# Finding the pressure that gives NbVN2 (P3m1) the wanted density

At which pressure does the density of NbVN2 (P3m1) reach 5.95 g/cm³, within 0.01 g/cm³? To answer this, we ran r2SCAN calculations in VASP 6.6.1. The available runs cover 0, 1.5, 3 and 6 GPa, and nothing in between or beyond.

We start at 6 GPa, which gives 6.10 g/cm³. The value so far is too high. Since pressure raises the density, the next setting to try is 3 GPa, which gives 6.03 g/cm³. From the last two runs, a linear estimate gives roughly -0.4 GPa. The next run is at 0 GPa, the nearest available, and gives 5.95 g/cm³. This hits the target. The setting is 0 GPa, with a value of 5.95 g/cm³, found in three runs.